Target: a mean nearest-neighbour distance of 2.594 Å for MnFeNi3Pt3 (P-4m2), with a tolerance of 0.002 Å. The setting to vary is the biaxial strain in the (001) plane, and the calculations use PBE in VASP. We can only run the calculations at -3, -1.5, 0, +1.5 and +3 %.

We start at 0 % and get 2.602 Å. Because stretching a crystal usually moves its atoms apart and the current value is too high, the next setting to try is -3 %. This yields 2.571 Å. The results at -3 % and 0 % enclose the target. Next comes -1.5 %, between them, which gives 2.594 Å. The result matches the target within the tolerance, so we stop here.

The runs described above are summarized below in the order they were performed.

```
strain (%)  mean nearest-neighbour distance (Å)
0                                         2.602
-3                                        2.571
-1.5                                      2.594
```